At what biaxial strain in the (001) plane is the volume per atom of NaCuS (P4/nmm) equal to 16.900 Å³, within 0.030 Å³? r2SCAN calculations in GPAW give the answer. The search is limited to 0, +1, +2 and +3 %, as runs at other settings are not possible.

At 0 % the result is 16.691 Å³. So far the result is too low. Because stretching a crystal usually gives it more volume, the search moves to +2 %, which gives 17.075 Å³. A straight line through the last two runs reaches the target at about +1.1 %. The nearest available setting is +1 %, which gives 16.884 Å³. This is within the tolerance of the target, so the search ends.

The runs, in the order in which they were carried out, are as follows.

| strain (%) | volume per atom (Å³) |
|---|---|
| 0 | 16.691 |
| 2 | 17.075 |
| 1 | 16.884 |